## Finding a crystal with a set mean nearest-neighbour distance among crystals that contain scandium

The question is which of 14 crystals that contain scandium has a mean nearest-neighbour distance of 2.2887 Å, within 0.0100 Å. I answer it by calculating the candidates one after another with revPBE in VASP 6.6.1. For every candidate I already have the mean atomic mass, given in this table.

| candidate | mean atomic mass (u) |
|---|---|
| ScGaO3 (R32) | 32.54 |
| YScN2 (C2/m) | 40.47 |
| ScGaN2 (C2/m) | 35.67 |
| Sc2AlN3 (I4/mmm) | 26.49 |
| YSc2InN4 (I4/mmm) | 43.71 |
| ScPt (CsCl type) | 120.02 |
| ScBiN2 (C2/m) | 70.49 |
| ScNbO4 (P-4m2) | 33.64 |
| YSc2AlN4 (I4/mmm) | 32.73 |
| ScAlN2 (C2/m) | 24.99 |
| KScHf2O6 (Amm2) | 53.70 |
| ScInN2 (C2/m) | 46.95 |
| YScGa2O6 (R3) | 36.93 |
| YSc2GaN4 (I4/mmm) | 38.07 |

Earlier results for crystals that contain scandium indicate that the mean nearest-neighbour distance tends to be larger when the mean atomic mass is higher, so I chose candidates with this in mind. First I calculated KScHf2O6, and the mean nearest-neighbour distance is 2.1029 Å. Since the result is too low, I moved to ScBiN2, whose mean atomic mass is higher at 70.49 u. The result is 2.2899 Å. This crystal meets the target of 2.2887 Å, and I stopped the search here.